Screening of crystals that contain silicon by density

We search 12 crystals that contain silicon for a density of 2.34 g/cm³, within 0.30 g/cm³, calculating one candidate at a time with r2SCAN in the unnamed code. The known mean atomic mass of the candidates is as follows.

| candidate | mean atomic mass (u) |
|---|---|
| Si3Ge (P3m1) | 39 |
| SiO2 (Cmme) | 20 |
| Mo3Si (Pm-3n) | 79 |
| Si2B (Pn-3m) | 22 |
| RuSi (CsCl type) | 65 |
| Si2Sn (cubic Laves) | 58 |
| SiC (R-3m) | 20 |
| CaSi2 (P-3m1) | 32 |
| TiSi3O8 (Pmm2) | 22 |
| SiC3 (R3m) | 16 |
| TiSi (rock salt) | 38 |
| SiGe3 (R3m) | 61 |

Earlier results for crystals that contain silicon show that those with a higher mean atomic mass mostly have a higher density. This trend guides the choice of candidates.

For the first candidate, SiO2, the density comes out as 1.91 g/cm³.

Being below the target, this calls for a higher mean atomic mass. Si2B, at 22 u, gives 2.40 g/cm³.

The target of 2.34 g/cm³ is met by Si2B, with 2.40 g/cm³. The search took two runs.